The question addressed was which of 10 crystals of space group P3m1 would have a density of 4.9 g/cm³ with a tolerance of 0.2 g/cm³. Calculations with PBEsol in the unnamed plane-wave code were performed on one candidate at a time. For all candidates, the mean atomic mass was available beforehand. The values are listed below.

| candidate | mean atomic mass (u) |
|---|---|
| MgCd5Te6 | 112.7 |
| CaZn5CdCo5 | 64.5 |
| InAgSe2 | 95.2 |
| MgZn3SeS3 | 49.4 |
| MgZnCuO3 | 33.5 |
| TaVMoC3 | 60.6 |
| SrAlGeH | 47.1 |
| TaWC2 | 97.2 |
| Ti3Al2MoN2 | 40.2 |
| Si2Ge | 42.9 |

The choice of candidates was guided by earlier results for crystals of space group P3m1, in which the density was mostly higher where the mean atomic mass was higher. The first calculation, for Ti3Al2MoN2, yielded 5.2 g/cm³. To lower the result, a candidate with a lower mean atomic mass was selected, namely MgZnCuO3 (33.5 u). It gave 4.8 g/cm³. The crystal was therefore the one sought, and the search concluded.